Target: a shear modulus of 87 GPa, within 6 GPa, among 13 crystals that contain nitrogen. Calculations are rev-vdW-DF2 in CP2K, one candidate per run. The formation energy for every candidate is known from previous runs. Here they are:

```
candidate  structure  formation energy (eV/atom)
ZrNbCN        P4/mmm                     -1.1578
YAlN2           R-3m                     -1.4893
InBSbN          P3m1                      0.1417
YSc2N3          Immm                     -2.0718
ScGaN2          R-3m                     -1.1500
TiMoN2        P4/mmm                     -1.1442
ScInN2          R-3m                     -0.9912
ScN        rock salt                     -2.2171
ScNbBr2N2      P-6m2                     -0.9615
HfTiN2        P4/mmm                     -2.0087
TaNbN         P4/nmm                     -0.9070
YAl2InN4       P-42m                     -1.0529
LiCSN            R3m                     -0.4184
```

Previous results for crystals that contain nitrogen link a higher formation energy with a lower shear modulus in most cases, and I choose the next candidate with that in mind. Starting with ScN, I get a shear modulus of 161 GPa. Too high. I moved to YAlN2, whose formation energy is higher (-1.4893 eV/atom), and got 88 GPa. This is within tolerance, so the search ends here after two runs.